I searched for the biaxial strain in the (10-10) plane at which the calculated volume per atom of CsRbSnF6 (P3m1) equals 18.27 Å³ within 0.03 Å³. All runs used PBEsol in VASP 6.6.1. Only a fixed set of settings could be run, namely -1, 0, +1 and +2 %.

The starting point was 0 %, where the value came out as 18.04 Å³. It is known that stretching a crystal usually gives it more volume. Because the current value was too low, this pointed to +2 % as the next setting, and the run there gave 18.47 Å³. The last two runs, joined by a straight line, point to about +1.1 %. I therefore calculated at +1 % and obtained 18.26 Å³. This is within the tolerance, so the search ended there after three runs.